# Search over pressure for a target density of states near the Fermi level in As3Se2S (P-3m1)

At which pressure does the density of states near the Fermi level of As3Se2S (P-3m1) come to 0.462 states/eV per atom, within 0.005 states/eV per atom? Calculations with PBEsol in Quantum ESPRESSO give the answer. Calculations are available only at the following settings: 0, 5, 10, 15 and 20 GPa.

Starting at 0 GPa, we obtain 0.548 states/eV per atom.

With the first run at the edge of the range and its value too high, there is just one direction left. We continue with 5 GPa and obtain 0.475 states/eV per atom.

That moved in the right direction but fell short, so we go on to 15 GPa and get 0.436 states/eV per atom.

A linear estimate from the last two runs puts the target near 8.3 GPa. We use the closest available setting, 10 GPa, and get 0.451 states/eV per atom.

The search ends without a match. Between 5 GPa and 10 GPa the result crosses 0.462 states/eV per atom, yet both miss the tolerance. 10 GPa comes closest, giving 0.451 states/eV per atom. By linear interpolation, the target would be reached near 7.7 GPa.